We want the mean nearest-neighbour distance of GaAlAs2 (P3m1) at 2.4251 Å, within 0.0020 Å. Calculations with r2SCAN+D4 in the unnamed plane-wave code tell us which thickness of a film with (11-20) faces achieves this. Here the calculation accepts only a few settings, namely 4, 8, 12 and 16 Å.

A first calculation at 8 Å gives 2.4164 Å. The value lies below the target. A single run gives no direction, so we add a second run at 4 Å, which gives 2.3866 Å. This step takes us further from the target, so we try 16 Å on the opposite side. It gives 2.4290 Å. The results at 8 Å and 16 Å enclose the target. A run at 12 Å, between them, gives 2.4239 Å. This is within the tolerance, so the search stops here.

For reference, the table sets out all the runs so far, from first to last.

| thickness (Å) | mean nearest-neighbour distance (Å) |
|---|---|
| 8 | 2.4164 |
| 4 | 2.3866 |
| 16 | 2.4290 |
| 12 | 2.4239 |